**Which of the crystals that contain silicon reaches the wanted band gap**

Among 12 crystals that contain silicon, the aim is to find a crystal with a band gap of 6.9 eV, within 0.3 eV. Each candidate is calculated in turn, using GLLB-SC in GPAW. The structures used here were relaxed beforehand with LDA, a separate method from the one used for the properties. Already known for every candidate, the mean atomic mass is given in the following table.

| candidate | mean atomic mass (u) |
|---|---|
| TiSi2O6 (C222) | 22.2 |
| HfSiO4 (I-4m2) | 45.1 |
| Si7GeC8 (P3m1) | 22.8 |
| SiC (R-3m) | 20.0 |
| ZrSi5N8 (I-4) | 24.6 |
| ZrSi7C8 (P3m1) | 24.0 |
| SiO2 (P4_12_12) | 20.0 |
| Si7SnC8 (P3m1) | 25.7 |
| SiGe (P3m1) | 50.4 |
| Si7PbC8 (P3m1) | 31.2 |
| SiO2 (P4_2/mnm) | 20.0 |
| SiGe (Cm) | 50.4 |

Among crystals that contain silicon, earlier results show that those with a higher mean atomic mass mostly have a smaller band gap. This guides the choice of the next candidate.

The first calculation, for SiGe (P3m1), yields 0.7 eV. This is too low, so the next candidate should have a lower mean atomic mass. The choice is Si7PbC8, whose mean atomic mass is 31.2 u, and it gives 0.7 eV. The result falls short of the target, so the search moves to SiO2 (P4_12_12), whose mean atomic mass of 20.0 u is lower. It gives 10.0 eV. A straight line through the last two results puts the target at a mean atomic mass of about 23.7 u. Of the remaining candidates, ZrSi7C8 comes closest with 24.0 u, and it gives 1.7 eV. From the last two points, a linear estimate suggests a mean atomic mass of roughly 21.5 u. The candidate nearest to this is TiSi2O6, with 22.2 u, and its result is 7.0 eV. The result matches the target of 6.9 eV within the tolerance, so the search stops with this crystal.